**A worked example: the volume per atom of AlGaCu2O4 (P-3m1) as a function of the biaxial strain in the (0001) plane**

Suppose we need the volume per atom of AlGaCu2O4 (P-3m1) to be 10.460 Å³, to within 0.030 Å³. At which biaxial strain in the (0001) plane does that happen? Calculations with PBE in Quantum ESPRESSO can tell us. In this tutorial, the only settings we can run are -3, -2, -1 and 0 %.

Starting at -3 %, the result is 10.287 Å³. So far the value is too low. Since stretching a crystal usually gives it more volume, the next setting should lie on the side this points to, so we try -1 %. It gives 10.641 Å³. A straight line through the last two runs reaches the target at about -2.0 %. The nearest available setting is -2 %, which gives 10.464 Å³. This result is close enough to the target of 10.460 Å³, and the search stops here after three runs.